A computational search of crystals of space group P4/mmm for a specified net spin moment per atom

Which of 15 crystals of space group P4/mmm has a net spin moment per atom of 1.32 μB, within 0.06 μB? We calculate the net spin moment per atom one candidate at a time with r2SCAN+rVV10 in VASP 6.6.1. Prior relaxation of the structures used PBEsol.

The candidates and their density of states near the Fermi level, as obtained in earlier calculations, are:

```
candidate	DOS within 0.2 eV of the Fermi level (states/eV per atom)
FePt	0.66
Sr2VSbO6	0.23
SrMnCO2	0.16
TiFePd6	0.42
Zn2CoAu	0.44
MgTi	0.80
MnCo3	0.76
FeNi5PdRe	0.90
TiNbPb2O6	0.23
BaTi3O6	0.27
MnFeNi5Pd	0.49
Sr2VBiO6	0.08
Fe2CoPt5	0.46
Ba2NbRuO6	0.19
Sr2MnFeO6	0.09
```

Guided by earlier results for crystals of space group P4/mmm, in which the net spin moment per atom is mostly larger where the density of states near the Fermi level is higher, the search proceeds accordingly.

The first candidate is Sr2MnFeO6, with a net spin moment per atom of 0.70 μB.

To raise the result, the search moves to a higher density of states near the Fermi level with BaTi3O6 (0.27 states/eV per atom), which gives 0.19 μB.

BaTi3O6 departs from the rule of thumb, as its result lies further from the target. Factors beyond density of states near the Fermi level play a role. To raise the result, the search moves to a higher density of states near the Fermi level with MnCo3 (0.76 states/eV per atom), which gives 2.23 μB.

From a straight line through the latest two points, the target corresponds to a density of states near the Fermi level of about 0.54 states/eV per atom. We calculate MnFeNi5Pd (0.49 states/eV per atom), the closest match, and obtain 1.33 μB.

No further candidates need to be examined, since this crystal meets the tolerance.